**Locating a crystal with a set minimum direct gap among crystals of four elements**

The minimum direct gap of 11 crystals of four elements is calculated one candidate at a time, with PBE+D3 in SIESTA, until one reaches 2.101 eV within 0.080 eV. All calculations used structures relaxed earlier with PBE+D3(BJ).

The mean atomic mass of each candidate is already known:

| candidate | structure | mean atomic mass (u) |
|---|---|---|
| Bi2Sb2Te3Se3 | R3m | 128.12 |
| BiSb3Te3Se3 | Pm | 119.40 |
| CaMgPI | R3m | 55.56 |
| Ga4TeSe2S | R3m | 74.56 |
| SbAsTe2S | R3m | 96.79 |
| GaIn7TeSe7 | P3m1 | 97.12 |
| CaMgPBr | R3m | 43.82 |
| CaMgPCl | R3m | 32.70 |
| K4PbCS | R3m | 58.24 |
| K4PbTeC | R3m | 71.89 |
| Ga5InSe4S2 | Cm | 70.29 |

Earlier results for crystals of four elements show that a higher mean atomic mass mostly goes with a smaller minimum direct gap. This guides the choice of candidates. The search starts with K4PbCS, which gives 1.022 eV. The result lies below the target, so CaMgPCl is tried next, as its mean atomic mass is lower (32.70 u). It gives 2.026 eV. The result is within the tolerance. This crystal is the one sought, found after two runs.